We have been determining, by calculation with PET-MAD-S 1.6 in UPET 0.3.1, which strain along [0001] under uniaxial stress gives LiNbS2 (P6_3/mmc) a c-axis lattice thermal conductivity at 300 K of 3.7 W/(m K) to within 0.1 W/(m K). Our runs are restricted to -1.5, -1, -0.5 and 0 %, which means any answer must come from among these points.

At −1 %, the first calculation returned 4.0 W/(m K).
That was higher than wanted, but one run could not show which way to go, so we probed at −1.5 % as well and found 4.5 W/(m K).
The last two runs, joined by a straight line, point to about −0.70 %. At −0.5 %, the nearest setting we could use, the calculation gave 3.7 W/(m K).
The result matches the target of 3.7 W/(m K) within the tolerance, and with three runs made the search was finished.